# NaNbO3 (R3c): adjusting biaxial strain in the (0001) plane to reach a wanted mean nearest-neighbour distance

We want to find the biaxial strain in the (0001) plane at which NaNbO3 (R3c) has a mean nearest-neighbour distance of 2.024 Å, within 0.002 Å. The runs are done with WC, using SIESTA. The calculations are limited to a fixed set of settings, namely 0, +0.8, +1.6 and +2.4 %, and no values in between are available.

The first calculation is done at 0 %. It gives 2.014 Å. The value so far is too low. Since stretching a crystal usually moves its atoms apart, the next setting should lie on the side this indicates, and so we take +1.6 %, which gives 2.035 Å.

Treating the last two runs as lying on a straight line, the target falls at about +0.76 %. At +0.8 %, the nearest available setting, we find 2.025 Å. That meets the tolerance, and we can stop after three runs.